Question: which of 13 crystals that contain lutetium reaches a band gap of 3.581 eV, to within 0.200 eV? Candidates are run one after another with PBE in CP2K 2026.2. For the structures, we relied on a prior relaxation with PBEsol. For each candidate, the mean atomic mass is already available:

| candidate | mean atomic mass (u) |
|---|---|
| LuNi2B2C (I4/mmm) | 54.33 |
| LuYP2O8 (I-4m2) | 37.82 |
| Lu3InN4 (C2/m) | 86.97 |
| LuNbMo4 (F-43m) | 108.61 |
| LuScAl2O6 (I-42m) | 36.99 |
| LuScInN3 (Imm2) | 62.79 |
| La4LuSc3Si4 (C2/m) | 81.48 |
| LuNi4P2 (P4_2/mnm) | 67.38 |
| La3LuO6 (P3m1) | 68.77 |
| Lu2O3 (R-3c) | 79.59 |
| LuMgScGe2 (Cmmm) | 77.90 |
| LuSc5Ta2O14 (C2) | 44.80 |
| LuYAl2O6 (R32) | 41.38 |

Among crystals that contain lutetium, a higher mean atomic mass has mostly gone with a smaller band gap in earlier results, and the search uses that as a guide. We start with LuMgScGe2, which gives 0.000 eV. The result is below the target, so the next candidate should have a lower mean atomic mass. LuSc5Ta2O14, with 44.80 u, comes out at 3.450 eV. That matches the target of 3.581 eV, so the search ends here.